The strain along [11-20] under uniaxial stress at which the volume per atom of GeSn (R-3m) attains 30.256 Å³, to within 0.020 Å³, is to be determined. For this purpose, calculations are carried out with PBE using GPAW. The settings open to calculation are restricted to 0, +0.75, +1.5 and +2.25 %.

A value of 29.913 Å³ results from the first run, at 0 %. Because the current result is too low and stretching a crystal usually gives it more volume, the search proceeds to +0.75 %. The value found there is 30.034 Å³. A linear estimate from the last two runs places the target at about +2.13 %. The run is therefore made at +2.25 %, the nearest available setting, and yields 30.267 Å³. Since this falls within the tolerance, the search is complete, three runs having been made.